Calculations with PBE+D3(BJ) in VASP are used to find which of 11 crystals that contain indium has an effective electron mass of 0.59 mₑ to within 0.02 mₑ, treating one candidate at a time. For each candidate, the band gap has already been calculated. The values are as follows.

```
candidate             band gap (eV)
InAgI2Br2 (P2/m)               0.80
Sc3InSe3S3 (R3m)               1.19
In2BrClO2 (Pmm2)               2.09
GaInSe2 (R3m)                  0.33
GaInS3 (R3c)                   0.37
Ga5InTe5Se (Cm)                0.50
Al2GaIn3As3P3 (P31m)           0.51
InBi2SbSe6 (Cm)                0.45
LiInPBr (R3m)                  0.80
InH4NF4 (I4/mcm)               4.06
AlGa4In3Se8 (P3m1)             0.62
```

For crystals that contain indium, the effective electron mass is mostly larger where the band gap is larger, according to earlier results. This relation informs the selection.

The search starts with LiInPBr, for which the calculation gives 0.42 mₑ.

As the value is too low, a candidate with a larger band gap is selected, namely Sc3InSe3S3, with 1.19 eV. Its result is 0.58 mₑ.

The result matches the target of 0.59 mₑ within the tolerance, so this crystal is the one sought, found after two runs.